## Setting the density of Ba3ZnP2O (P4/mmm): a search over pressure

Calculations with PBEsol in VASP 6.6.1 determine the pressure at which Ba3ZnP2O (P4/mmm) has a density of 4.534 g/cm³, to within 0.020 g/cm³. Runs are available only at 0, 1.5, 3 and 4.5 GPa.

At 0 GPa the result is 4.371 g/cm³.

The value is too low. Since pressure raises the density, the next setting is 1.5 GPa, which gives 4.535 g/cm³.

The target is 4.534 g/cm³, and this result is within tolerance. The search ends after two runs.